We want to find the biaxial strain in the (100) plane at which the minimum direct gap of SnO2 (rutile) comes to 3.46 eV, to within 0.03 eV, and use HSE06 calculations in the unnamed plane-wave code for this purpose. Runs exist for -3.6, -2.4, -1.2 and 0 % and for no other settings, so the question has to be answered on this grid.

At 0 %, the starting point, the result is 2.93 eV. Since the first run, made at the end of the range, gave a value that was too low, every setting that could raise it lies on the same side. We take -1.2 % next and find 3.08 eV. The linear estimate from the last two runs is about -4.2 %. The nearest available setting is -3.6 %, and there the value is 3.45 eV. Since this lies within the tolerance, no further runs are needed. In total the search took three runs.